At what share of Si replaced by Ti does HfSiC2 (P3m1) attain a lattice parameter a of 3.61 Å, to within 0.02 Å? Calculations with LDA in Quantum ESPRESSO are used to answer this. Calculations are available only at the following settings: 0, 33.3, 66.7 and 100 %.

At 100 %, the initial calculation yields 3.68 Å.

The first run used the extreme setting, and the value it gave is too high. Only settings on one side of the range remain, so 33.3 % is tried next. It gives 3.51 Å.

Drawing a straight line through the two most recent points, one expects the target at roughly 73 %. The run at 66.7 %, the nearest available setting, gives 3.62 Å.

This is within the tolerance around the target, and no further runs are needed. The search required three runs in total.